Here we search among 13 crystals that contain antimony for a band gap of 0.47 eV. A result within 0.03 eV counts as a match. We calculate the candidates one after another with PBE+D3(BJ) in PySCF. The crystal structures used here were relaxed beforehand with a different method, PBEsol.

We already know the mean atomic mass of every candidate. It is shown in the table below.

| candidate | structure | mean atomic mass (u) |
|---|---|---|
| AlSb | zinc blende | 74.4 |
| Al4SbAs3 | P-43m | 56.8 |
| In3Sb2P | Imm2 | 103.2 |
| Al4Sb3As | P-43m | 68.5 |
| BSb | zinc blende | 66.3 |
| AlGa2Sb3 | P3m1 | 88.6 |
| In3SbAsP | P3m1 | 95.4 |
| Al3GaSb4 | P-4m2 | 79.7 |
| GaAlSb2 | P-4m2 | 85.1 |
| Ag4Sb4Se7S | R3m | 94.0 |
| InAlSb2 | R3m | 96.3 |
| Al2SbAs | P-4m2 | 62.7 |
| Al4SbAs2P | R3m | 51.3 |

When we choose among the candidates, a pattern from earlier results helps. In crystals that contain antimony, those with a higher mean atomic mass mostly have a smaller band gap.

We begin the search with In3SbAsP. The result is 0.00 eV. Too low, so next comes AlSb with a lower mean atomic mass of 74.4 u, giving 1.23 eV. The last two results define a straight line, and that line meets the target at a mean atomic mass of about 87.4 u. Of the remaining candidates, AlGa2Sb3, with 88.6 u, is the best match. It gives 0.35 eV. A straight line through the last two results puts the target at a mean atomic mass of about 86.7 u. Of the candidates left, GaAlSb2 comes nearest, with 85.1 u, and it gives 0.48 eV. We can stop here: this crystal meets the target of 0.47 eV.